### Strain along [001] under uniaxial stress as a route to a target volume per atom in Mn2ZnFeC (P4/mmm)

At what strain along [001] under uniaxial stress does the volume per atom of Mn2ZnFeC (P4/mmm) reach 11.520 Å³ within 0.008 Å³? Runs with MACE-MPA-0 in MACE 0.3.16 settle this. Calculations are available only at -0.8, 0, +0.8 and +1.6 %, so the answer must be chosen from these settings.

Starting at 0 % gives 11.494 Å³. It is known that stretching a crystal usually gives it more volume. The present value is too low, so the search moves to +0.8 % and obtains 11.536 Å³. With 11.520 Å³ lying between the results for the adjacent settings 0 % and +0.8 %, and neither result within the tolerance, no setting qualifies. The result for +0.8 %, 11.536 Å³, is the closest. Linear interpolation suggests about +0.50 % as the setting that would reach the target.